This section identifies which of 9 crystals of space group R3c has a band gap of 3.66 eV, within 0.20 eV. The band gap is calculated for one candidate at a time with WC in SIESTA. The calculations start from structures that had already been relaxed with PBEsol.

The table below lists the candidates together with their known mean atomic mass.

\begin{tabular}{lr}
\hline
candidate & mean atomic mass (u) \\
\hline
RuBiO3 & 71.61 \\
VRuO3 & 40.00 \\
AlBiO3 & 56.79 \\
ScAlO3 & 23.99 \\
RuSbO3 & 54.17 \\
LiTaO3 & 47.18 \\
AlInO3 & 37.96 \\
LiNbO3 & 29.57 \\
AlGaO3 & 28.94 \\
\hline
\end{tabular}

Earlier results for crystals of space group R3c show that those with a higher mean atomic mass mostly have a smaller band gap. This trend guides the choice of candidates.

The initial calculation, for RuSbO3, yields 0.00 eV. The value lies below the target. The search therefore moves to ScAlO3, with a lower mean atomic mass of 23.99 u, and obtains 4.72 eV. A linear estimate from the last two results puts the target near a mean atomic mass of 30.77 u. The nearest remaining candidate is LiNbO3, at 29.57 u, which yields 3.39 eV. Joining the two latest results by a straight line gives a mean atomic mass of roughly 28.44 u for the target. Among those left, AlGaO3 (28.94 u) is nearest, and its result is 3.85 eV. This crystal is therefore the one sought, and the search ends.